The share of In replaced by Al at which the density of InP (zinc blende) reaches 4.1 g/cm³, within 0.1 g/cm³, was sought by calculations at the PBE level with CP2K. For this search, computations are limited to the settings 0, 25, 50, 75 and 100 %.

A first calculation was made at 75 %, yielding 3.0 g/cm³. With the value below the target and only one run available, a second point was required. At 100 %, 2.3 g/cm³ was obtained. Drawing a straight line through the last two points yields about 36 % for the target. The next run was therefore performed at 25 %, giving 4.1 g/cm³. This lies within the tolerance, and the search is ended.